At which biaxial strain in the (0001) plane does the mean nearest-neighbour distance of MgZnO2 (R-3m) come to 2.1039 Å, within 0.0008 Å? This was answered with PBE+D3(BJ) calculations in Quantum ESPRESSO. Runs were possible only at -1.5, -1, -0.5 and 0 %.

At 0 %, the first run gave 2.1149 Å. The value so far was too high. Since stretching a crystal usually moves its atoms apart, the next run used −0.5 %, which gave 2.1094 Å. From a straight line through the last two points, the target lay at about −1.00 %. A run at the nearest available setting, −1 %, returned 2.1040 Å. That met the target of 2.1039 Å within the tolerance, which closed the search.